At which share of Os replaced by Fe does the refractive index at 589 nm of In3Os (P4_2/mnm) come to 4.775, within 0.040? Calculations with PBEsol, run in VASP 6.6.1, are used to settle this. Runs are possible only at the following settings: 0, 25, 50 and 100 %.

The initial run is made at 0 % and returns 4.708. With the starting setting at the edge of what is available and its result below the target, the search can only proceed in one direction. It moves to 25 %, where the calculation returns 4.887. The search ends without a setting that satisfies the tolerance. Its best result comes from 0 %, at 4.708. Since the target of 4.775 falls between the values for the adjacent settings 0 % and 25 %, a linear estimate between them puts the matching setting near 9 %.